Among 9 crystals of space group Pmmm, we are looking for a maximum zone-centre phonon frequency without LO shift of 358 cm⁻¹, within 10 cm⁻¹, calculating one candidate after another with PET-MAD-S 1.6 in UPET.

Below is the mean atomic mass for every candidate, known before the search starts.

| candidate | mean atomic mass (u) |
|---|---|
| HfPb3F10 | 70.72 |
| La2In3Sn2Pb | 133.36 |
| TiVSi2 | 38.74 |
| BaLaAg10 | 112.91 |
| ZrHfTa2Si4 | 92.99 |
| TiNbSi2 | 49.24 |
| TiTaSi2 | 71.25 |
| ZrTi7Si8 | 40.69 |
| HfTiSi2 | 70.63 |

Among crystals of space group Pmmm, a higher mean atomic mass has mostly gone with a lower maximum zone-centre phonon frequency without LO shift in earlier results, so that is our guide here.

The search opens with TiVSi2. Its maximum zone-centre phonon frequency without LO shift is 442 cm⁻¹. Too high. Going to a higher mean atomic mass, we tried HfTiSi2 (70.63 u) and got 360 cm⁻¹. That matches the target of 358 cm⁻¹, so this crystal is our answer and the search is done.